At which biaxial strain in the (100) plane does the Fermi velocity of TiSi (Cmmm) reach 4.225 ×10⁵ m/s, within 0.009 ×10⁵ m/s? We answer this with PBE calculations in CP2K. The settings you can choose from are -2.4, -1.2, 0, +1.2 and +2.4 %, and nothing in between can be run.

The first run, at 0 %, gives 4.339 ×10⁵ m/s. This value is above the target. With only one point, the direction is not yet clear, so we try +1.2 % next and get 4.291 ×10⁵ m/s. From a straight line through the last two points, the target should lie near +2.9 %. The closest setting we can use is +2.4 %, and there the result is 4.230 ×10⁵ m/s. The result is within the tolerance, and the search is finished after three runs.